# Screening crystals of three elements by minimum optical phonon frequency

One of 9 crystals of three elements is to be found whose minimum optical phonon frequency is 42 cm⁻¹, to within 5 cm⁻¹. r2SCAN+rVV10 calculations in the unnamed code treat one candidate at a time. Table: bulk modulus for each candidate, from earlier calculations.

```
candidate        bulk modulus (GPa)
Mo3Te5Se (R3)                  38.4
PbSeO3 (P2_1/m)                55.5
Al3NiPt (P3m1)                157.2
MgPbO3 (R3c)                  138.1
MgSiO3 (R3c)                  248.1
PtSnS4 (P-3m1)                 42.8
Zr2SeS3 (P3m1)                 36.6
WMoO4 (P-6m2)                 116.8
ScInO3 (R-3)                  187.0
```

Guide: among crystals of three elements, earlier results link a higher bulk modulus with a higher minimum optical phonon frequency in most cases. The first candidate is Zr2SeS3. Its minimum optical phonon frequency comes out as 28 cm⁻¹. Since the value is too low, the next candidate has a higher bulk modulus: PtSnS4, with 42.8 GPa. Result: 28 cm⁻¹. To raise the result, the next crystal has a higher bulk modulus: PbSeO3, 55.5 GPa, giving 54 cm⁻¹. After three runs, the search ends without a match. The results so far and the rule that guided the search put the wanted bulk modulus between 42.8 GPa and 55.5 GPa, but no untried candidate falls in that range. The closest result was that of PbSeO3, at 54 cm⁻¹.